## The minimum direct gap of Mg2ZnO3 (C2/m) as a function of biaxial strain in the (001) plane

Calculations with PBE in VASP 6.6.1 are used to answer one question: at which biaxial strain in the (001) plane does Mg2ZnO3 (C2/m) reach a minimum direct gap of 2.917 eV, within 0.010 eV? Runs can only be made at -1.5, -0.75, 0, +0.75 and +1.5 %.

At -1.5 %, the starting point, the value comes out as 3.184 eV. The first setting tried was the outermost one available. The value it produced was too high. Only one direction is left open. The next run uses -0.75 % and returns 3.123 eV. Drawing a straight line through the last two results, we expect the target near +1.78 %. We run at +1.5 %, the closest setting available, and obtain 2.910 eV. We are now within the tolerance, and the search is complete.

For reference, all of these runs are collected in the table that follows. They appear in the order in which they were carried out.

```
strain (%),minimum direct gap (eV)
-1.5,3.184
-0.75,3.123
1.5,2.910
```